In this example we had 10 films with (110) faces and wanted to find one with an ionisation energy of 5.01 eV, within 0.10 eV. We calculated the ionisation energy with PBEsol in VASP 6.6.1, one candidate at a time. The following table shows the band gap for each candidate, taken from earlier calculations.

\begin{tabular}{lrrr}
\hline
candidate & crystal structure & film & band gap (eV) \\
\hline
KInS2(110) & I-42d & 7.6 Å & 2.136 \\
CaTe(110) & rock salt & 6.7 Å & 0.920 \\
AlN(110) & rock salt & 22.9 Å & 1.234 \\
Pb2SeS(110) & P4mm & 12.3 Å & 0.981 \\
Mg2Sn(110) & antifluorite & 4.8 Å & 0.538 \\
TiO2(110) & – & 8 Å, O at the surface & 2.556 \\
LiI(110) & rock salt & 10.5 Å & 3.579 \\
InAs(110) & zinc blende & 6.4 Å & 0.357 \\
BaS(110) & – & 11 Å, Ba at the surface & 1.526 \\
ScPO4(110) & I4\_1/amd & 7.0 Å & 4.186 \\
\hline
\end{tabular}

Our choice was guided by earlier results for films with (110) faces. In those, a larger band gap had mostly come with a higher ionisation energy. The first candidate was AlN(110), and its ionisation energy came out as 4.58 eV. This was too low, so next we chose a crystal with a larger band gap: BaS(110), whose band gap is 1.526 eV. It gave 3.72 eV. Against the rule of thumb, BaS(110) took us further from the target. This showed that the band gap alone did not decide the result, and the search went on. We were below the target. Following the rule of thumb, we tried KInS2(110), whose band gap of 2.136 eV is larger. The result was 5.04 eV. That was close enough, and we had found the crystal we were after.